Finding the share of N replaced by C that gives Nb4N5 (I4/m) the wanted lattice parameter a

Which share of N replaced by C gives Nb4N5 (I4/m) a lattice parameter a of 7.0447 Å, within 0.0050 Å? Calculations with PET-OMat-S in UPET will tell us. Before guessing, remember that the setting can only be 0, 20, 80 and 100 %, because those are the runs we are able to do.

The first run, at 0 %, gives 6.9362 Å. Because the first run used an extreme setting and undershot, every remaining candidate lies on the same side. Next up is 20 %, and it comes out at 7.0432 Å. Close enough to 7.0447 Å, and the search ends after two runs.